**Finding the pressure that gives K6CrIrF12 (R-3m) its wanted volume per atom**

At which pressure does the volume per atom of K6CrIrF12 (R-3m) reach 16.23 Å³, within 0.10 Å³? Calculations with PET-OMat-S+D3(BJ) in UPET 0.3.1 answer this. Only the settings 0, 2, 4 and 8 GPa are available for a run, and the search stays within them.

The first run, at 0 GPa, gives 17.51 Å³. So far the value is too high. We know that pressure lowers the volume per atom. This points to 2 GPa as the next setting, and it yields 16.76 Å³. A straight line through the last two runs reaches the target at about 3.4 GPa. The nearest available setting is 4 GPa, and it gives 16.16 Å³. This lies within the tolerance, so the search stops after three runs.